Finding the share of As replaced by P that gives Ga3CuAs2Te2 (P-4m2) a chosen mean nearest-neighbour distance

PBEsol calculations in Quantum ESPRESSO 7.5 are used to find the share of As replaced by P at which the mean nearest-neighbour distance of Ga3CuAs2Te2 (P-4m2) equals 2.4392 Å to within 0.0020 Å. Runs are available at 0, 25, 50, 75 and 100 % and at no other settings.

The first run, at 25 %, gives 2.4644 Å. The result is higher than wanted. Which way to move is not yet known from one run, so the next calculation is at 0 %. It gives 2.4910 Å. From the last two results, a linear estimate places the target at roughly 49 %. The run at 50 %, the nearest available setting, yields 2.4472 Å. The result moved the right way but is still short of the target, so we go on to 75 %, which gives 2.4405 Å. With this result inside the tolerance, we stop after four runs.